Question: at which strain along [111] under uniaxial stress does the uniaxial stress of PbTe (rock salt) reach 0.091 GPa, within 0.020 GPa? Answered by calculations with CHGNet 0.3.0 in the chgnet package. Runs can be set up at -1.5, -0.75, +0.75 and +1.5 %. Intermediate settings are not possible.

At −0.75 % the first run gives −0.092 GPa. Current value: too low. Since more stretching needs more tensile stress, the next setting is +1.5 %. Result: 0.192 GPa. The last two runs, joined by a straight line, put the target near +0.70 %. At +0.75 %, the nearest setting, the result is 0.097 GPa. The target was 0.091 GPa, and this result is within tolerance. Done.